Among sheets that contain silicon, one with the right ionisation energy

Which of 10 sheets that contain silicon has an ionisation energy of 5.692 eV, within 0.060 eV? To find out, the ionisation energy is calculated with rVV10 in VASP, one candidate at a time.

Each candidate's band gap has been calculated before. The values are as follows.

| candidate | form | band gap (eV) |
|---|---|---|
| SiS2 | single layer | 1.347 |
| YSiTe3 | 3 layers | 0.768 |
| SiTe2 | 2 layers | 0.792 |
| In2SiS3 | single layer | 2.237 |
| SiS | single layer | 0.429 |
| Cr2SiGeTe6 | 2 layers | 0.423 |
| SiBiTe3 | 3 layers | 0.739 |
| Al2Si4O11 | 2 layers | 3.989 |
| CrSiTe3 | single layer | 0.516 |
| Cr2SiGeSe6 | 2 layers | 0.753 |

Within sheets that contain silicon, earlier results link a larger band gap to a higher ionisation energy in most cases. That link steers the choice.

For SiS2, the first candidate, the result is 6.592 eV. The result is too high. Aiming lower, we pick a candidate with a smaller band gap, namely SiS with 0.429 eV, and obtain 5.139 eV. The last two results, taken along a straight line, suggest a band gap of about 0.778 eV. Among the remaining candidates, YSiTe3 with 0.768 eV lies closest. Its result is 5.654 eV. This crystal meets the target, and the search stops here.